# Finding a crystal with a set effective hole mass among crystals that contain indium

Among 9 crystals that contain indium, which reaches an effective hole mass of 0.157 mₑ to within 0.020 mₑ? VASP calculations with PBEsol, one candidate at a time, will tell.

Previous calculations provide the band gap for each candidate, shown in the table.

| candidate | band gap (eV) |
|---|---|
| AlInSn2O6 (R3) | 1.149 |
| Ga4InAs4P (I-4) | 0.477 |
| Al3InSbAsP2 (Pm) | 0.635 |
| In2CdSe3S (P1) | 0.968 |
| AlInCu2Te4 (I-4) | 0.541 |
| Sc5GaIn2N8 (Cm) | 1.022 |
| InAg7S4 (C2/m) | 0.566 |
| InAg3S2 (Ibam) | 0.450 |
| Ga5InAs2P4 (P1) | 0.895 |

Earlier results for crystals that contain indium show that those with a larger band gap mostly have a larger effective hole mass. This guides the choice of candidates.

We start with Al3InSbAsP2 and obtain 0.213 mₑ.

The value exceeds the target, so the next candidate has a smaller band gap. InAg7S4, at 0.566 eV, gives 0.638 mₑ.

Against the rule of thumb, the value for InAg7S4 is further from the target. The band gap is clearly not the whole story. Since that is too high, Ga4InAs4P, with a smaller band gap of 0.477 eV, is next. Result: 0.078 mₑ.

Since that is too low, AlInCu2Te4, with a larger band gap of 0.541 eV, is next. Result: 0.141 mₑ.

This is the crystal that was looked for. Total: four runs.